**Searching over the pressure for a wanted density in TaCrAlC (P-3m1)**

We look for the pressure that brings the density of TaCrAlC (P-3m1) to 8.873 g/cm³ (tolerance 0.040 g/cm³), calculating with MACE-MPA-0 in MACE. Keep in mind that runs are restricted to 0, 5, 10, 15 and 20 GPa.

A first run at 0 GPa comes out at 8.674 g/cm³. So far the result is too low. We know that pressure raises the density. That points to 5 GPa, which gives 8.865 g/cm³. This meets the target, and we stop.